Calculations with PET-OMat-S in UPET were run on one candidate at a time to find which of 10 crystals of space group P4/mmm that contain germanium had an elastic constant C13 of 61.5 GPa, within 5.0 GPa. Earlier calculations had already given mean nearest-neighbour distance for every candidate. These values are listed below.

```
candidate  mean nearest-neighbour distance (Å)
GePb3Se4                                 2.964
Fe6SiGe                                  2.527
Fe6RuGe                                  2.498
Pd2SiGe                                  2.649
MnFe6Ge                                  2.450
GeSnS2                                   2.826
Mn6GaGe                                  2.576
HfZn2Ge                                  2.798
GePb3S4                                  2.845
Ge2TeS                                   2.882
```

For crystals of space group P4/mmm that contain germanium, earlier results indicated that elastic constant C13 mostly fell as mean nearest-neighbour distance rose, with a larger mean nearest-neighbour distance giving a lower elastic constant C13. Candidates were chosen accordingly.

GePb3S4 was calculated first and gave 17.4 GPa. The result was below the target, so the next candidate had a smaller mean nearest-neighbour distance. This was Pd2SiGe (2.649 Å), which gave 82.7 GPa. The value was too high. The search moved to a larger mean nearest-neighbour distance with HfZn2Ge (2.798 Å), which gave 60.9 GPa. This crystal met the tolerance, and the search ended with it. In total, three runs were made.